The aim of this part is to find the strain along [11-20] under uniaxial stress at which the volume per atom of W3MoSe6S2 (P3m1) reaches 18.81 Å³, to within 0.03 Å³, using PBE+D3(BJ) calculations in GPAW. Only the settings -2.4, -1.2, 0, +1.2 and +2.4 % were available for the runs.

The search begins at 0 %, where the result is 19.13 Å³. Physics gives a clear hint here: stretching a crystal usually gives it more volume. With the value too high, the next setting to try was -2.4 %, and it produced 18.82 Å³. That is within the tolerance, so this run concluded the search.